To see where the lattice parameter a of BaTiO3 (R3m) comes to 5.766 Å within 0.010 Å, I varied the share of Ti replaced by Sn and calculated each case with PBE in CP2K. Runs are possible only at 0, 25, 50, 75 and 100 %.

At 75 %, the first result was 5.904 Å. That is too high, and from one run I couldn't tell which way to go, so I tried 50 % next. It gave 5.858 Å. The last two runs, joined by a straight line, point to about 0 %. I went with 0 %, the closest I could do, which gave 5.766 Å. Close enough to the target, so I stopped here.